Target: mean nearest-neighbour distance of CsPbI3 (cubic perovskite) equal to 3.114 Å within 0.010 Å, varying pressure. Method LDA, code CP2K 2026.2. There are no runs outside 0, 2, 4 and 6 GPa, so intermediate settings cannot be checked.

At 0 GPa the result is 3.318 Å. Current result: too high. Pressure usually brings the atoms closer together, so the correction points one way, and 2 GPa is the next run. It gives 3.229 Å. The last two runs, joined by a straight line, reach the target at roughly 4.6 GPa. At 4 GPa, the nearest possible setting, the result is 3.165 Å. From a linear estimate the target lies at about 5.6 GPa, so next is 6 GPa, the closest available. It gives 3.115 Å. That is within the tolerance of the target, so the search stops here after four runs.